Calculations with PBEsol, run in VASP, are used to find the biaxial strain in the (010) plane that brings the maximum zone-centre phonon frequency without LO shift of Al4SbAsP2 (Pmm2) to 409.6 cm⁻¹, allowing 2.0 cm⁻¹ either way. The calculations can only be run at a fixed set of settings, however: -3, -2, -1 and 0 %.

At 0 %, the starting point, the result is 399.2 cm⁻¹. The search began at an extreme setting, and the result came out too low. That leaves settings on one side only. Trying −1 % next gives 409.9 cm⁻¹. That lies within the tolerance, and no further runs are needed. An interpolation between the runs places the exact value of 409.6 cm⁻¹ at about −0.97 %.